Which of 14 crystals that contain germanium has a mean nearest-neighbour distance of 2.760 Å, within 0.030 Å? We calculate the mean nearest-neighbour distance with r2SCAN in VASP 6.6.1, one candidate at a time.

The table below gives the known mean atomic mass of each candidate.

| candidate | mean atomic mass (u) |
|---|---|
| Pd4SiGe3 (I4mm) | 84 |
| TiCu4GeSe6 (Cm) | 71 |
| GePb (zinc blende) | 140 |
| CdGeAs2 (Aem2) | 84 |
| Ru2Si3Ge (Pn-3m) | 60 |
| SiGe7Sn2C10 (C2) | 45 |
| CdSiGeSnO7 (P1) | 40 |
| VWGe4 (C2/m) | 88 |
| Mg2CuGeO4 (Cm) | 31 |
| Cu2AgGe (Pm) | 77 |
| Si3GeSnC3 (P3m1) | 39 |
| CoCu2GeSe4 (I-42m) | 72 |
| Cd2GePbAs4 (I-4) | 101 |
| Co2Pd2Si5Ge (P4mm) | 54 |

Earlier results give us a rule of thumb for crystals that contain germanium. When the mean atomic mass is higher, the mean nearest-neighbour distance is mostly larger too. This guides which candidate we try.

First candidate: Cu2AgGe. Its mean nearest-neighbour distance is 2.567 Å. We are below the target. So we look for a higher mean atomic mass. VWGe4, at 88 u, gives 2.653 Å. The linear estimate from the last two results is a mean atomic mass of about 102 u. Cd2GePbAs4, at 101 u, is the nearest one left. Its result is 2.536 Å. For Cd2GePbAs4, the value went the wrong way. The rule of thumb did not hold here. The mean atomic mass is only part of the story, so we continue. We are below the target. So we look for a higher mean atomic mass. GePb, at 140 u, gives 2.754 Å. This is the crystal we were looking for.